At which pressure does the volume per atom of BaCaZr2O6 (P4/mmm) reach 13.59 Å³, within 0.04 Å³? Calculations with PET-MAD-S 1.6 in UPET answer this. Calculations can be run at 0, 2.5, 5 and 10 GPa only.

First run at 0 GPa: 14.34 Å³. The current value is too high. It is known that pressure lowers the volume per atom. The next setting is therefore 5 GPa, giving 13.93 Å³.

A linear estimate through the last two results gives about 9.1 GPa. Nearest available is 10 GPa: 13.57 Å³. This meets the target within the tolerance. The search ends after three runs.

The following table collects the runs in the sequence in which they were performed.

```
pressure (GPa)  volume per atom (Å³)
0                              14.34
5                              13.93
10                             13.57
```